### Which of the crystals of space group I-4m2 has the wanted bulk modulus

Which of 11 crystals of space group I-4m2 has a bulk modulus of 216.2 GPa, within 6.0 GPa? The bulk modulus is calculated for one candidate at a time, with SevenNet-l3i5 in SevenNet.

Earlier calculations report the volume per atom for all candidates. The values are collected in the following table.

| candidate | volume per atom (Å³) |
|---|---|
| ZrHf2TiN4 | 11.42 |
| BaSrCu4O4 | 16.11 |
| CoCuPt2 | 13.66 |
| NdFeCoGe2 | 16.77 |
| TiSi2SnO8 | 10.46 |
| HfSi2SnO8 | 11.00 |
| Zr2TiSiO8 | 12.00 |
| ZrSi2SnO8 | 11.18 |
| AlCuPt2 | 14.41 |
| In3AsP2 | 27.46 |
| YSc2InN4 | 12.81 |

For crystals of space group I-4m2, earlier results link the volume per atom and the bulk modulus. A larger volume per atom mostly means a lower bulk modulus. The choice of candidates follows this rule.

AlCuPt2 is the first candidate. It gives 187.1 GPa.

Since the value is too low, we move to a smaller volume per atom. The candidate is Zr2TiSiO8 (12.00 Å³), which gives 194.9 GPa.

Too low. A crystal with a smaller volume per atom is next. TiSi2SnO8 has 10.46 Å³ and gives 216.6 GPa.

This crystal is the one we looked for. The search ends here.